Which of the crystals that contain lanthanum has the required minimum direct gap?

Here we search 8 crystals that contain lanthanum for a minimum direct gap of 1.71 eV, allowing 0.04 eV either way. Every calculation is an LDA run in CP2K, made for one candidate before moving on.

The table below gives the formation energy of each candidate, taken from earlier calculations.

```
candidate  structure  formation energy (eV/atom)
LaSc2S4I      P4/mmm                       -1.96
CaLaScO4        I4mm                       -2.99
LaMgScO4        I4mm                       -3.20
KLaTe2          R-3m                       -1.50
La2I3Br3        Amm2                       -2.19
LaScO3          Pnma                       -3.87
La2I3Cl3        Amm2                       -2.29
La2I3F3         Amm2                       -2.96
```

Among crystals that contain lanthanum, a higher formation energy has mostly gone with a smaller minimum direct gap in earlier results, and this guides which candidate to try. For the first candidate, LaScO3, we obtain a minimum direct gap of 4.09 eV. The result is above the target. The next candidate should have a higher formation energy, and La2I3Br3, at -2.19 eV/atom, gives 1.70 eV. So this is the crystal we were seeking, and no further candidates need be examined.